To identify which of 14 indium-doped crystals has a change in volume per atom of 7.26 % within 0.10 %, we compute the change in volume per atom of individual candidates sequentially with PBE in VASP. The distance to the site's neighbours of each candidate, known from earlier calculations, is listed below.

```json
[
  {"candidate": "LaTaSi2O8", "crystal structure": "I-4m2", "defect": "In-doped, cell of 36 atoms", "mean distance to neighbours (Å)": 2.111},
  {"candidate": "HfSnO4", "crystal structure": "Pmn2_1", "defect": "In-doped, cell of 24 atoms", "mean distance to neighbours (Å)": 2.174},
  {"candidate": "Al4Co3Rh", "crystal structure": "Im-3m", "defect": "In-doped, cell of 32 atoms", "mean distance to neighbours (Å)": 2.590},
  {"candidate": "Ba2ZrHfO6", "crystal structure": "P4/mmm", "defect": "In-doped, cell of 40 atoms", "mean distance to neighbours (Å)": 2.184},
  {"candidate": "AlGa3O6", "crystal structure": "R3", "defect": "In-doped, cell of 40 atoms", "mean distance to neighbours (Å)": 2.149},
  {"candidate": "Ni2SiO4", "crystal structure": "spinel", "defect": "In-doped, cell of 28 atoms", "mean distance to neighbours (Å)": 2.166},
  {"candidate": "Sc2GeTe4", "crystal structure": "I-4m2", "defect": "In-doped, cell of 35 atoms", "mean distance to neighbours (Å)": 3.067},
  {"candidate": "Si7Ge3", "crystal structure": "C2", "defect": "In-doped, cell of 30 atoms", "mean distance to neighbours (Å)": 2.562},
  {"candidate": "Ba2AgSi3", "crystal structure": "Fddd", "defect": "In-doped, cell of 24 atoms", "mean distance to neighbours (Å)": 2.637},
  {"candidate": "Rb2KCrF6", "crystal structure": "Fm-3m", "defect": "In-doped, cell of 40 atoms", "mean distance to neighbours (Å)": 2.087},
  {"candidate": "Si5GeSn2", "crystal structure": "P3m1", "defect": "In-doped, cell of 32 atoms", "mean distance to neighbours (Å)": 2.569},
  {"candidate": "NaLiHg", "crystal structure": "P-6m2", "defect": "In-doped, cell of 36 atoms", "mean distance to neighbours (Å)": 2.998},
  {"candidate": "NiSi2", "crystal structure": "fluorite", "defect": "In-doped, cell of 24 atoms", "mean distance to neighbours (Å)": 2.493},
  {"candidate": "La2Mg17", "crystal structure": "P6_3/mmc", "defect": "In-doped, cell of 38 atoms", "mean distance to neighbours (Å)": 3.249}
]
```

For indium-doped crystals, prior data suggest that the distance to the site's neighbours and the change in volume per atom move in opposite directions: a larger distance to the site's neighbours mostly coincides with a smaller change in volume per atom. This relation is used to guide the search.

The initial candidate, In-doped NaLiHg, returns a change in volume per atom of 0.91 %. The result being too low, the search proceeds to In-doped LaTaSi2O8, whose distance to the site's neighbours of 2.111 Å is smaller. It returns 7.29 %. This crystal is therefore the one sought, and the search ends after two runs.